**A search over biaxial strain in the (11-20) plane for a chosen mean nearest-neighbour distance of W2MoO9 (P-3m1)**

For W2MoO9 (P-3m1), the question was at which biaxial strain in the (11-20) plane its mean nearest-neighbour distance would equal 1.926 Å, to within 0.001 Å. Runs with PET-OMat-S in UPET were made to answer it. Only the settings -1.2, 0, +1.2 and +2.4 % were available for the runs.

The first value obtained, at 0 %, was 1.917 Å. Because stretching a crystal usually moves its atoms apart, and the value obtained so far was too low, the appropriate next setting was +2.4 %. It gave 1.931 Å. A linear estimate from the last two runs put the target at about +1.5 %, so the next run was made at the nearest available setting, +1.2 %. It gave 1.926 Å. The result lay within the tolerance of the target, so the search for 1.926 Å was complete after three runs.